The question addressed here is which of 13 crystals that contain aluminium has a band gap of 1.30 eV, within 0.10 eV. The band gap is calculated for one candidate at a time with PBE0@PBE in GPAW 26.7.0. Structural relaxation preceded these calculations and was performed with PBEsol.

Each candidate's mean atomic mass has been determined previously and is shown below.

```
candidate    structure  mean atomic mass (u)
Al3Ga2InAs6         Pm                 65.40
SrHfAl2O6       P4/mmm                 41.61
Sr2NbAlO6       P4/mmm                 39.11
AlGaIn2O6        P-6m2                 42.23
AlGa2As3          P3m1                 65.20
Al5InAs2P4          Cm                 43.62
AlB2N3           I-4m2                 15.10
AlGa5Sb6          P3m1                 92.18
AlGa2InAsP3         Pm                 56.14
AlGa3In2P6        P3m1                 54.30
MgAlGaO4          Imma                 26.43
AlInO3              R3                 37.96
MgAl4HgO8        F-43m                 32.92
```

The choice of candidates rests on earlier findings for crystals that contain aluminium, according to which their mean atomic masses and band gaps mostly vary in opposite directions.

For AlGa3In2P6, the first candidate, the band gap is found to be 2.30 eV.

As the result is too high, Al3Ga2InAs6 is chosen next, its mean atomic mass of 65.40 u being higher. It produces 2.48 eV.

The calculation for Al3Ga2InAs6 departs from the target rather than approaching it. This indicates that other factors besides the mean atomic mass play a part. The search goes on. As the result is too high, AlGa5Sb6 is chosen next, its mean atomic mass of 92.18 u being higher. It produces 1.36 eV.

This crystal thus satisfies the condition of the search, which ends here.